A target effective electron mass among crystals that contain calcium

Among 14 crystals that contain calcium, find one with an effective electron mass of 0.764 mₑ to within 0.020 mₑ. Each candidate needs its own r2SCAN calculation in VASP.

We start from known values. Earlier calculations give the band gap listed here for each candidate.

```
candidate      structure  band gap (eV)
Ca2NCl              R-3m            2.7
Rb2CaH4           I4/mmm            3.8
CaAs2O6            P-31m            4.4
Ca2TaAlO6         P4/mmm            2.0
CaCo2O4           spinel            1.7
CaYCu3S4           P-43m            1.6
CaZrTiPbO6         F-43m            3.0
Ba2CaHf3O9         P-3m1            4.2
CaLa2Se4           I-42d            2.2
CaCu2O2         I4_1/amd            1.7
CaHfN2          I4_1/amd            0.5
Ca3SnSe4            Pmmm            1.4
Ca2Ag3AuSi2S8         P2            1.5
CaBr2               Pnnm            5.2
```

For crystals that contain calcium, earlier results link band gap and effective electron mass. Where the band gap is larger, the effective electron mass is mostly larger too. That steers the search.

The first candidate is CaHfN2. Its effective electron mass comes out at 0.183 mₑ. This is below the target. Next comes CaZrTiPbO6, whose band gap is larger: 3.0 eV. It gives 0.696 mₑ. The last two results, joined by a straight line, point to a band gap of roughly 3.3 eV. Next: Rb2CaH4 (3.8 eV), result 0.777 mₑ. The search ends here. This crystal is the one.